### Using the pressure to bring the lattice parameter a of SiO2 (P3_121) to a wanted value

The task in this exercise is to find the pressure that brings the lattice parameter a of SiO2 (P3_121) to 4.79 Å, to within 0.01 Å, using non-SCC DFTB as implemented in DFTB+ 25.1. Calculations are available only at the following settings: 0, 2, 4 and 8 GPa.

The first run, at 0 GPa, gives 4.90 Å. Recall that pressure usually shortens the lattice parameters. The value so far being too high, the next run takes 2 GPa, and the result is 4.79 Å. With this result inside the tolerance, the search ends after two runs.